Suppose we need the density of HfWMoN3 (Imm2) to be 12.69 g/cm³, to within 0.02 g/cm³. At which pressure does that happen? Calculations with PBEsol in the unnamed plane-wave code can tell us. In this tutorial, the only settings we can run are 0, 2.5, 5 and 7.5 GPa.

As a first run, we take 7.5 GPa. This gives 12.94 g/cm³.

So far the value is too high. Since pressure raises the density, the next setting should lie on the side this points to, so we try 5 GPa. It gives 12.83 g/cm³.

A straight line through the last two runs reaches the target at about 1.8 GPa. The nearest available setting is 2.5 GPa, which gives 12.73 g/cm³.

The direction was right, yet the step was too small. Going on to 0 GPa gives 12.61 g/cm³.

No setting gives a result within the tolerance. The two neighbours 0 GPa and 2.5 GPa have results on either side of the target of 12.69 g/cm³, and 2.5 GPa is the closer of them with 12.73 g/cm³. A straight line between the two results would meet the target at about 1.7 GPa.